At which share of Hf replaced by Zr does the Young's modulus of Hf3CN2 (P2_1/m) come to 360.1 GPa, within 0.8 GPa? Calculations with PET-OMat-S, carried out in UPET 0.3.1, are used to answer this. A run may be performed at each of the settings 33.3, 50, 83.3 and 100 %, but at no other setting.

The first run, at 83.3 %, gives 363.3 GPa. The result lies above the target, and one run alone does not indicate the direction of change. A second run at 33.3 % gives 375.8 GPa. Drawing a straight line through the last two points puts the target near 96 %. The next run is therefore made at 100 %, the nearest available setting, and gives 359.9 GPa. The result agrees with the target of 360.1 GPa within the tolerance, so the search is complete after three runs.